## Locating a target density of states near the Fermi level for ZnCd (WC type) by scanning the thickness of a film with (11-20) faces

The target is a density of states near the Fermi level of 0.407 states/eV per atom (within 0.006 states/eV per atom) for ZnCd (WC type). Calculations with PBE in VASP locate the required thickness of a film with (11-20) faces. The accessible settings are limited to 5.8, 7.3, 8.7 and 10.2 Å.

At 5.8 Å, the initial calculation yields 0.454 states/eV per atom.

An initial calculation at the limit of the range gave a value above the target. Only settings in one direction are therefore left, and 8.7 Å follows with 0.411 states/eV per atom.

Agreement with the target of 0.407 states/eV per atom is within the tolerance, which concludes the search after two runs.